For Pt2SiGe (Pmc2_1), I need the biaxial strain in the (001) plane that brings the volume per atom to 16.052 Å³, within 0.020 Å³. The runs use PBE in GPAW. Runs are possible at -0.75, 0, +0.75 and +1.5 % only.

The first run, at 0 %, gives 16.167 Å³.

Current result: too high. Because stretching a crystal usually gives it more volume, the next setting is -0.75 %. It gives 16.057 Å³. That is within the tolerance, so I stop here.